# Setting share of Zr replaced by Hf so that ZrO2 (Pca2_1) has the wanted lattice parameter a

Search over share of Zr replaced by Hf for ZrO2 (Pca2_1): the lattice parameter a should come to 5.2638 Å within 0.0040 Å. Calculations: MACE-MPA-0+D3(BJ), MACE. The available settings are 0, 25, 50, 75 and 100 %, and no runs can be made at other values.

Starting at 0 %, the result is 5.3037 Å.

With the first run at one end of the range and its value too high, there is only one direction left to search. 50 % comes next and yields 5.2635 Å. That is near enough to 5.2638 Å, so the search ends after two runs.